# Search over pressure for a chosen basal-plane lattice thermal conductivity at 300 K of AlN (wurtzite)

The question is which pressure brings the basal-plane lattice thermal conductivity at 300 K of AlN (wurtzite) to 368 W/(m K), within 3 W/(m K). Each run uses PET-OMAD-S in UPET 0.3.1. The search is limited to runs at 0, 1.5, 3, 4.5 and 6 GPa.

A first calculation at 3 GPa yields 341 W/(m K).

The value falls short of the target, and the right direction is not yet clear. At 1.5 GPa, the result is 326 W/(m K).

The last two runs, joined by a straight line, point to about 5.7 GPa. 6 GPa is the closest available and gives 369 W/(m K).

The result lies within tolerance, and the search is complete after three runs.